# Sifting through crystals that contain phosphorus in pursuit of a given minimum direct gap

Among 10 crystals that contain phosphorus, is there one whose minimum direct gap comes to 1.257 eV, within 0.080 eV? The minimum direct gap of each candidate is worked out in turn, using HLE16 in VASP. The crystal structures had already been relaxed with r2SCAN before these calculations were made.

The mean atomic mass of each candidate is already known, and is listed below.

| candidate | structure | mean atomic mass (u) |
|---|---|---|
| ZnGeP2 | I-42d | 49.99 |
| Ga6SbAsP4 | C222 | 61.58 |
| In6SbAsP4 | C222 | 84.12 |
| In5As3P2 | R3m | 86.08 |
| Al4SbAs2P | R3m | 51.31 |
| Ga5As3P2 | R3m | 63.53 |
| Al2Ga3P5 | R3m | 41.80 |
| GaP | zinc blende | 50.35 |
| Al6SbAsP4 | C222 | 40.21 |
| Al5As3P2 | R3m | 42.16 |

The choice is guided by what earlier results show for crystals that contain phosphorus: those with a higher mean atomic mass mostly have a smaller minimum direct gap.

We start with Al2Ga3P5, which gives 2.440 eV. Too high, so we turn to a higher mean atomic mass, choosing Ga5As3P2 (63.53 u), which gives 1.239 eV. With that result, the search has found its crystal, after two runs.